The mean nearest-neighbour distance of MgO (rock salt) should come to 2.12 Å, within 0.03 Å. I searched for the share of Mg replaced by Ba that does this, using PBEsol in Quantum ESPRESSO 7.5. The calculations can only be done at 0, 25, 50, 75 and 100 %, so those are the values to pick from.

At 100 %, the result was 2.76 Å. My first run was at an end of the range. The value came out too high. That leaves settings on one side only, so I moved to 50 %. It gives 2.53 Å. The value moved the right way but didn't get there. So I pushed on to 25 %, which gave 2.39 Å. Right direction, not far enough. I moved on to 0 %, and got 2.11 Å. This lies within the tolerance of the target. The search took four runs. Interpolating between runs, exactly 2.12 Å would be reached at about 0.9 %.